Target: a volume per atom of 14.42 Å³ for W3MoO12 (Pmm2), within 0.03 Å³. Setting varied: strain along [001] under uniaxial stress. Method: PET-OMat-S in UPET. Only the settings -3, -1.5, 0, +1.5 and +3 % can be used here, so any value in between has to be judged from these runs.

Starting at 0 %, we obtain 14.31 Å³. The current value is too low, and stretching a crystal usually gives it more volume. This points to +1.5 % as the next setting. The run gives 14.44 Å³. That meets the target: at +1.5 % the value is 14.44 Å³.